**Locating a crystal of a given effective electron mass among crystals that contain zinc**

We ask which of 13 crystals that contain zinc has an effective electron mass of 0.357 mₑ, within 0.010 mₑ, and calculate the effective electron mass one candidate at a time with SCAN in VASP. The crystal structures stem from an earlier r2SCAN relaxation.

Previous calculations supply the band gap for each candidate, listed here.

```
candidate	band gap (eV)
Zn4Te3Se (I-42m)	1.513
Zn5TeSe2S2 (I-4m2)	1.555
MgZn2CdSi2O8 (C2)	3.107
ZnGeO3 (R3c)	2.264
MgZn2HgTe4 (P-4m2)	0.937
ZnCdGe2O6 (R3)	1.826
Zn3AlInO6 (R3m)	0.966
ZnHgS2 (Cm)	0.756
ZnCd3Te3Se (R3m)	0.677
MgZnHgTe3 (Imm2)	0.835
Zn2SnF6 (P-62m)	3.227
Zn5TeSeS3 (Imm2)	1.518
Zn2HgS3 (P3m1)	0.637
```

Earlier work on crystals that contain zinc shows the effective electron mass mostly rising together with the band gap, so candidates with a larger band gap are expected to have a larger effective electron mass.

Zn3AlInO6 comes first and gives 0.224 mₑ. Since the value lies below the target, we choose a larger band gap and calculate ZnCdGe2O6 (1.826 eV), which gives 0.218 mₑ. The rule of thumb fails for ZnCdGe2O6, whose result moves away from the target, showing that the band gap does not settle everything. The search proceeds. Since the value lies below the target, we choose a larger band gap and calculate MgZn2CdSi2O8 (3.107 eV), which gives 0.361 mₑ. It is the crystal the search is after, so no further candidate is checked.